**Finding the right strain along [11-20] under uniaxial stress for the minimum direct gap of BeO (wurtzite)**

For BeO (wurtzite), we want a minimum direct gap of 7.23 eV (within 0.01 eV) and ask which strain along [11-20] under uniaxial stress gives it. Calculations with PBEsol in VASP 6.6.1 were used to find out. Only the settings 0, +1, +2 and +3 % were possible for the runs.

The first run, at 0 %, gives 7.47 eV. The value from the first run, at the extreme setting, was too high. With only one direction left to go, we moved on to +1 %. This run gave 7.39 eV. Following a straight line through the two latest points, the target should be at roughly +3.0 %. At +3 %, the closest setting available, we get 7.23 eV. This meets the target of 7.23 eV within the tolerance, which ends the search.

The table below lists all the runs described above, in the order in which they were made.

```
strain (%)  minimum direct gap (eV)
0                              7.47
1                              7.39
3                              7.23
```